The search covered 13 crystals that contain arsenic, and the aim was an effective hole mass of 2.001 mₑ, within 0.070 mₑ. The effective hole mass was obtained for each candidate in turn with PBEsol in the unnamed code. Values of the band gap, known for each candidate from earlier work, are given in the table below.

| candidate | structure | band gap (eV) |
|---|---|---|
| LaAl2AsO6 | R32 | 1.11 |
| ScAl2Ga3As6 | P31m | 0.80 |
| Al4GaAsP4 | R3m | 1.27 |
| Al2Ga4AsP5 | Pmm2 | 1.33 |
| Sr3LiAsO6 | R-3c | 3.05 |
| Mg3AsP | P-42m | 0.78 |
| Ga4SbAsP2 | I-42m | 0.55 |
| Al6AsP5 | P3m1 | 1.17 |
| MgAl4As4Se | R3m | 1.30 |
| Ga7As6P | R3 | 0.61 |
| In7AsP6 | Cm | 0.40 |
| ScAl2Ga3As6 | P3m1 | 0.82 |
| LiAl3As2Se2 | P-4m2 | 1.76 |

Earlier results for crystals that contain arsenic had shown that those with a larger band gap mostly had a larger effective hole mass, and this guided the choice.

The first crystal calculated was ScAl2Ga3As6 (P3m1). Its effective hole mass came out at 0.257 mₑ.

Since the result was too low, the search moved to Sr3LiAsO6, a crystal with a larger band gap of 3.05 eV. Its value was 1.989 mₑ.

This crystal matched the target, and the search was complete after two runs.